Finding the strain along [11-20] under uniaxial stress that gives LiTiSnBiO6 (R3) its wanted mean nearest-neighbour distance

Calculations with PBEsol in the unnamed code tell us at which strain along [11-20] under uniaxial stress the mean nearest-neighbour distance of LiTiSnBiO6 (R3) equals 2.0044 Å within 0.0010 Å. The available runs use 0, +0.75, +1.5 and +2.25 %, and nothing lies in between.

The search begins at +2.25 %, which gives 1.9959 Å.

The search starts at the end of the available range, but the value there is too low. As a result, every remaining candidate lies on one side, and +1.5 % comes next. It yields 2.0040 Å.

The search ends here, since the result matches 2.0044 Å within the tolerance.